# Searching crystals that contain iron for a wanted elastic constant C11

Of 10 crystals that contain iron, I want the one whose elastic constant C11 is 246.8 GPa, within 10.0 GPa. Calculations with PBE in SIESTA 5.4.2 are done for one candidate at a time.

For each candidate, the table below lists the formation energy from earlier calculations.

```
candidate   structure  formation energy (eV/atom)
FeCu2H6         Fm-3m                        0.26
FeNi           P4/mmm                       −0.08
FeCo        CsCl type                       −0.09
Fe3Pd      Cu3Au type                        0.05
Fe3Ag      Cu3Au type                        0.34
FeAgAs         P4/nmm                        0.09
Fe3Pt      Cu3Au type                       −0.09
Cr2FeRuN       P4/mmm                       −0.15
Fe3SnC          Pm-3m                        0.12
FeNi3      Cu3Au type                       −0.10
```

For crystals that contain iron, earlier results suggest that a higher formation energy mostly goes with a lower elastic constant C11, and the choice of candidates follows this.

First candidate: Fe3Pt, with an elastic constant C11 of 183.0 GPa. The result is below the target. I turn to a crystal with a lower formation energy, Cr2FeRuN (−0.15 eV/atom), which gives 566.5 GPa. The last two results, on a straight line, call for a formation energy near −0.10 eV/atom. FeNi3 comes closest with −0.10 eV/atom and gives 246.1 GPa. That matches the target of 246.8 GPa, and the search stops after three runs.